At what biaxial strain in the (0001) plane does the strain normal to the plane of InSbTeSe2 (R3m) come to -3.28 %, within 0.30 %? This is settled by calculations with MACE-MPA-0+D3(BJ) in MACE. No settings other than -2, -1, +1 and +2 % were accessible to the calculations.

At -1 %, the first run yields 1.47 %. The value so far is too high. Since a crystal that is stretched in a plane usually gets thinner across it, the next setting is +2 %, which gives -3.17 %. The result meets the target of -3.28 % within the tolerance, so the search stops here.